**Finding the strain along [0001] under uniaxial stress at which ZnO (wurtzite) has the wanted mean nearest-neighbour distance**

The question for ZnO (wurtzite) is at which strain along [0001] under uniaxial stress its mean nearest-neighbour distance reaches 1.9733 Å, within 0.0004 Å. We answer it with Tersoff calculations in LAMMPS. The calculations can be done at -1.2, 0, +1.2 and +2.4 % and at no other settings.

Our first calculation was done at 0 %. It gives 1.9712 Å. Our current value was too low. Physics helps here: stretching a crystal usually moves its atoms apart. That fixes the side of the next setting, +1.2 %, and the run there gave 1.9720 Å. A linear estimate from the two most recent runs gives about +3.2 %. The nearest available setting is +2.4 %, which yields 1.9731 Å. That result falls inside the tolerance, and the search ends after three runs.